Using MACE with MACE-MPA-0, candidates among 12 crystals of 5 elements are calculated one by one until one has a volume per atom of 10.84 Å³, within 0.60 Å³. For each candidate the table gives the mean atomic mass, which is known beforehand.

| candidate | mean atomic mass (u) |
|---|---|
| MgAl3GaCdO8 (R3m) | 29.7 |
| Sc2ZrAs2SeS (Pmm2) | 63.1 |
| BaSrZrNbO6 (Pmmm) | 50.5 |
| Na2SnAsCO7 (P2_1/m) | 30.3 |
| MgSc2Ga2CdO8 (Pm) | 35.3 |
| BaZrTiSnO6 (P4mm) | 49.1 |
| HfTa2NbV2C4 (Pc) | 78.3 |
| Ti2MnAl2FeCu2 (P-4m2) | 48.4 |
| Mg5ZnTeSe3S2 (Pm) | 51.3 |
| RbYb2TlSe2S2 (R3m) | 107.3 |
| BaSrRuPbO6 (I-4) | 62.9 |
| AlGa2InP3N (Cm) | 48.5 |

Choice of candidate uses a trend from earlier results: among crystals of 5 elements, those with a higher mean atomic mass mostly have a larger volume per atom.

First candidate: BaSrZrNbO6, with a volume per atom of 14.51 Å³.

Since the value is too high, a crystal with a lower mean atomic mass is chosen next. This is MgSc2Ga2CdO8, with 35.3 u, and it gives 12.18 Å³.

The result is above target. Next comes Na2SnAsCO7, whose mean atomic mass is lower at 30.3 u, and it gives 15.09 Å³.

Na2SnAsCO7 does not fit the trend and moves the value away from the target. The mean atomic mass cannot be the whole story. To bring the value down, MgAl3GaCdO8 is chosen (mean atomic mass 29.7 u, lower). Result: 10.55 Å³.

That matches. Search done after four runs.